The question is which strain along [110] under uniaxial stress gives CuBSe2 (I-42d) a minimum direct gap of 1.54 eV, within a tolerance of 0.01 eV. Each step is a calculation with MS-PBEl, carried out in VASP 6.6.1. Runs are available at -3, -1.5, 0, +1.5 and +3 % and at no other settings.

To begin with, a run at +1.5 % gives 1.63 eV.

Since the value is too high and the direction is not yet known, a second run is made at +3 %. It yields 1.54 eV.

That falls inside the tolerance, which brings the search to a close.